# Search for a target volume per atom among crystals of space group R-3m

The search seeks, among 10 crystals of space group R-3m, one with a volume per atom of 18.2 Å³ to within 1.0 Å³, calculating each candidate in turn with PBEsol in VASP 6.6.1. The candidates, with their known mean atomic mass:

```
candidate   mean atomic mass (u)
CoPtMo2Si2                  83.7
Co3Pb2S2                    93.6
AlNi2Cu4Pt                  74.2
InBi                       161.9
CdSn2As2                    99.9
SrCdI2F2                    82.0
TlBi                       206.7
CsLaTe2                    131.8
CsNdTe2                    133.1
Mn3Ni3Ge2                   60.8
```

For crystals of space group R-3m, earlier results indicate that the volume per atom mostly rises with the mean atomic mass: a higher mean atomic mass usually means a larger volume per atom. This informs the selection. The first candidate, SrCdI2F2, gives a volume per atom of 26.5 Å³. To lower the result, Mn3Ni3Ge2, with a lower mean atomic mass of 60.8 u, is calculated next: 11.3 Å³. A straight line through the last two results puts the target at a mean atomic mass of about 70.4 u. Of those left, AlNi2Cu4Pt comes nearest (74.2 u) and gives 11.9 Å³. The results so far and the search rule place the sought crystal at a mean atomic mass between 74.2 u and 82.0 u, but none of the remaining candidates falls in this range. The closest result, 11.9 Å³, was obtained for AlNi2Cu4Pt.